Which share of V replaced by Mo gives V3Ge (Pm-3n) a lattice parameter a of 4.7255 Å, within 0.0020 Å? Calculations with HSE06 in the unnamed code settle this. The workflow accepts only 0, 4.17, 8.33 and 16.67 % as settings, so the answer has to come from this list.

At 16.67 %, the first calculation yields 4.7495 Å.

We begin at the edge of the range and get a value that is too high. This leaves one direction open, so we continue with 8.33 % and obtain 4.7336 Å.

A straight line through the last two runs reaches the target at about 4.1 %. The nearest available setting is 4.17 %, which gives 4.7252 Å.

The result falls within the tolerance, and we stop after three runs.